Candidates from crystals of the Cu3Au type for a given Young's modulus

Target: a Young's modulus of 106.9 GPa, within 4.0 GPa, for one of 15 crystals of the Cu3Au type. Calculations are done one at a time with CHGNet 0.3.0 in the chgnet package.

The table below gives the volume per atom of the candidates as found in earlier calculations.

| candidate | volume per atom (Å³) |
|---|---|
| LuIn3 | 24.46 |
| Fe3Ge | 11.67 |
| NbCo3 | 12.18 |
| MgAg3 | 18.13 |
| Pt3Pb | 17.65 |
| GaPt3 | 15.36 |
| Ru3Mo | 14.39 |
| Ni3Ge | 11.36 |
| FeNi3 | 10.92 |
| Fe3Sn | 13.94 |
| Cu3Pd | 12.80 |
| GaNi3 | 11.41 |
| Fe3Si | 10.92 |
| NbRu3 | 15.01 |
| GdIn3 | 25.53 |

Guide for the choice: in earlier results for crystals of the Cu3Au type, a larger volume per atom mostly comes with a lower Young's modulus.

Starting with GdIn3, the Young's modulus comes out at 19.7 GPa.

The result lies below the target. The next candidate therefore has a smaller volume per atom: GaPt3, at 15.36 Å³, which gives 42.1 GPa.

To bring the value up, FeNi3 is chosen (volume per atom 10.92 Å³, smaller). Result: 107.7 GPa.

It meets the target of 106.9 GPa. This is the crystal sought.